Finding the biaxial strain in the (110) plane that gives CuAgRu (I4mm) a chosen density

The task is to find the biaxial strain in the (110) plane at which the density of CuAgRu (I4mm) reaches 10.859 g/cm³, within 0.006 g/cm³. We answer this with PBEsol calculations in VASP 6.6.1. Runs are limited to 0, +0.5, +1 and +1.5 %, and no other setting can be chosen.

The search begins with a run at 0 %, which gives 10.933 g/cm³. So far the result is too high, and stretching a crystal usually lowers its density. The search therefore moves to +1 %, on the side that corrects this, and obtains 10.857 g/cm³. Since this is close enough to 10.859 g/cm³, within the tolerance, no further runs are needed. The search took two runs in total. If one interpolates between the runs, 10.859 g/cm³ itself falls at about +0.974 %.